# A search for density among crystals of space group Cm that contain sulfur

Target: a density of 5.469 g/cm³, within 0.200 g/cm³. Candidates: 13 crystals of space group Cm that contain sulfur. Method: MACE-MPA-0 in MACE, one calculation per candidate.

The mean atomic mass of each candidate is already known and is listed below.

| candidate | mean atomic mass (u) |
|---|---|
| Mg2Ge2Te3Se2S | 76.67 |
| CdCu2SnSe3S | 78.40 |
| Sc2AlGaS5O | 36.29 |
| Mg4Se3S | 45.77 |
| Hf5Se3S | 129.05 |
| Cd2SeS | 83.96 |
| AlGaIn2S6 | 51.87 |
| Cd6SeS5 | 76.14 |
| Na2Pt4Se3S3 | 96.62 |
| Ga4TeSeS2 | 68.70 |
| AlGaIn6Te7S | 106.93 |
| Zn4Cd2Te3S3 | 80.44 |
| Cd4Se3S | 89.83 |

Among crystals of space group Cm that contain sulfur, a higher mean atomic mass has mostly gone with a higher density in earlier results. That is used here to pick candidates. The search opens with Cd2SeS, and the result is 4.942 g/cm³. The result is below the target. Moving to a higher mean atomic mass, we try Cd4Se3S (89.83 u), which gives 5.102 g/cm³. A straight line through the last two results puts the target at a mean atomic mass of about 103.29 u. Of the crystals left, AlGaIn6Te7S comes nearest, at 106.93 u, and gives 5.385 g/cm³. This is the crystal we were looking for, found after three runs.